### Finding a crystal with a target density of states near the Fermi level among crystals that contain vanadium

This search targets a density of states near the Fermi level of 0.55 states/eV per atom (within 0.02 states/eV per atom) among 9 crystals that contain vanadium. I calculate candidates one by one with PBE in VASP. All structures were relaxed with PBE+D3(BJ) prior to the calculations reported here.

The following table lists the mean atomic mass of all candidates, which is known beforehand.

```
candidate	structure	mean atomic mass (u)
VSn2S6	P-3m1	53.4
TaVS5	Pmm2	56.0
VSnSeS3	P3m1	57.5
VMoSeS3	P3m1	53.7
VBiTe4	P-6m2	128.4
VReSeS3	P3m1	68.7
VBiS4	P-6m2	64.7
VBiSe4	P-6m2	96.0
VWSeS3	P3m1	68.3
```

In earlier results for crystals that contain vanadium, candidates with a higher mean atomic mass mostly showed a higher density of states near the Fermi level. I choose the next candidate accordingly. I begin with TaVS5 and find a density of states near the Fermi level of 0.27 states/eV per atom. The result falls short of the target. I therefore choose VBiSe4, whose mean atomic mass is higher at 96.0 u, and obtain 0.56 states/eV per atom. This crystal is the one sought, as its value is close enough to 0.55 states/eV per atom to meet the tolerance.